**On the strain along [11-20] under uniaxial stress required for a specified uniaxial stress in KAsF6 (R-3)**

This section seeks the strain along [11-20] under uniaxial stress for which KAsF6 (R-3) attains a uniaxial stress of −0.342 GPa, allowing a deviation of 0.040 GPa. The uniaxial stress is calculated with PBE using VASP 6.6.1. Runs were possible at -3, -1.5, +1.5 and +3 % only, and the discussion below is confined to these settings.

A first run is made at +1.5 %, yielding 0.210 GPa. At −1.5 %, the calculation gives −0.198 GPa. This setting was selected because the preceding value was too high and because more stretching needs more tensile stress. A linear estimate based on the last two runs places the target near −2.6 %. The closest setting that can be used is −3 %, and there the result is −0.360 GPa. With this result, the target of −0.342 GPa is met within the tolerance, and the search concludes after three runs.